Which of 8 crystals with the hcp structure has an elastic constant C11 of 166 GPa, to within 20 GPa? We calculate the elastic constant C11 with EAM in LAMMPS, one candidate at a time.

The following table collects the mean nearest-neighbour distance of the candidates, as found in earlier calculations.

\begin{tabular}{lr}
\hline
candidate & mean nearest-neighbour distance (Å) \\
\hline
Ag & 2.876 \\
Re & 2.740 \\
Cu & 2.551 \\
Ru & 2.652 \\
Au & 2.876 \\
Zr & 3.188 \\
Pt & 2.769 \\
Ni & 2.469 \\
\hline
\end{tabular}

We choose with a rule drawn from earlier results for crystals with the hcp structure: a larger mean nearest-neighbour distance mostly means a lower elastic constant C11.

We start with Cu, whose elastic constant C11 comes out as 221 GPa. To bring the value down, we pick Ru, whose mean nearest-neighbour distance of 2.652 Å is larger. This yields 682 GPa. Here the rule of thumb fails, since Ru moves the result away from the target. We bear in mind that the mean nearest-neighbour distance is not all that counts and continue. To bring the value down, we pick Zr, whose mean nearest-neighbour distance of 3.188 Å is larger. This yields 131 GPa. To bring the value up, we pick Ag, whose mean nearest-neighbour distance of 2.876 Å is smaller. This yields 153 GPa. Since the result lies within the tolerance, this is the crystal sought and no further candidates need checking.